This search goes through 12 crystals with the wurtzite structure until one reaches a lattice parameter c of 6.5424 Å within 0.1000 Å. Calculations use PET-MAD-S 1.6 in UPET 0.3.1, one candidate at a time.

For all candidates, the mean atomic mass is known in advance:

| candidate | mean atomic mass (u) |
|---|---|
| HgTe | 164 |
| CdAs | 94 |
| LaTe | 133 |
| AlAs | 51 |
| AlN | 20 |
| BeTe | 68 |
| TaN | 97 |
| BiAs | 142 |
| AlSb | 74 |
| BeO | 13 |
| GeC | 42 |
| AgBr | 94 |

In earlier results for crystals with the wurtzite structure, the lattice parameter c is mostly larger where the mean atomic mass is higher. The search relies on this within these crystals.

1. The search begins with AlSb, whose lattice parameter c is 7.1703 Å.
2. Above the target, so the search turns to a lower mean atomic mass. AlAs, at 51 u, yields 6.5979 Å.

This is the crystal the search was looking for.